Biaxial strain in the (001) plane as a means of setting the mean nearest-neighbour distance of MgHgS2 (P-4m2)

For MgHgS2 (P-4m2), we seek the biaxial strain in the (001) plane that yields a mean nearest-neighbour distance of 2.4881 Å to within 0.0009 Å, by means of PBE calculations in Quantum ESPRESSO 7.5. The search is restricted to the discrete settings -3.6, -2.4, -1.2 and 0 %.

A first run is performed at 0 % and gives 2.5008 Å. The result to date is too high. It is established that stretching a crystal usually moves its atoms apart, so the search continues with -1.2 %, for which a value of 2.4947 Å is obtained.

A straight line through the last two runs reaches the target at approximately -2.5 %. The nearest available setting, -2.4 %, gives 2.4886 Å. This value meets the target within the tolerance, and no further calculations are required.